The question was at which volume per atom the pressure of NiO (rock salt) came to -1.8 GPa, within 0.2 GPa. This was answered by PBE calculations in the unnamed plane-wave code. Settings available for the runs: 8.634, 8.814, 8.966, 8.994, 9.076, 9.12, 9.146, 9.174, 9.354, 9.373 and 9.716 Å³. Nothing in between could be run.

Run 1 was made at 8.994 Å³ and gave 0.0 GPa.

Result too high. Because a smaller volume means a higher pressure, the search moved to 9.174 Å³, which returned -3.9 GPa.

A linear estimate placed the target at about 9.077 Å³. The run was made at 9.076 Å³ instead, as the nearest possible setting, and gave -1.8 GPa.

The result lay within the tolerance, so the search stopped there.